**Setting the density of CdCu2SnO4 (P-3m1) by strain along [1-100] under uniaxial stress**

We looked for the strain along [1-100] under uniaxial stress that brings the density of CdCu2SnO4 (P-3m1) to 6.085 g/cm³ (tolerance 0.004 g/cm³), calculating with PBEsol in VASP 6.6.1. The settings open to us are limited to -3, -2, -1 and 0 %.

A first calculation at 0 % yields 6.056 g/cm³.

At this stage the value is too low. Given that stretching a crystal usually lowers its density, the next setting is -1 %, at 6.083 g/cm³.

That meets the tolerance, and the search finishes after two runs.